The search covers 12 crystals that contain magnesium, with a target formation energy of -0.6852 eV/atom and a tolerance of 0.0600 eV/atom. Calculations are made with PBE in CP2K, one candidate at a time. The volume per atom of each candidate is known from earlier calculations and is listed below.

| candidate | volume per atom (Å³) |
|---|---|
| MgCuO2 (R-3m) | 9.892 |
| MgCdPb2O6 (R3) | 13.924 |
| MgCdTe2 (P3m1) | 35.718 |
| MgZn2Cd2S5 (C2/m) | 18.865 |
| CaMgAl8Co2 (Cmmm) | 17.928 |
| MgZrO3 (R3c) | 11.947 |
| Mg3ZnS4 (P-6m2) | 21.604 |
| MgPd3 (Cmmm) | 15.744 |
| LuMg6Sc (P-6m2) | 24.031 |
| Mg2ZnCdO4 (P4/mmm) | 11.261 |
| MgCdSe2O8 (C2/m) | 14.087 |
| Mg3Ni3As4 (P-43m) | 19.159 |

Among crystals that contain magnesium, a larger volume per atom has mostly been found together with a higher formation energy in earlier calculations, and the search is guided accordingly.

For MgCdPb2O6, the first candidate, the formation energy comes out as -1.2338 eV/atom.

The result is too low. MgZn2Cd2S5, whose volume per atom is larger at 18.865 Å³, follows and gives -0.6893 eV/atom.

This matches -0.6852 eV/atom within the tolerance, so the search is concluded with this crystal.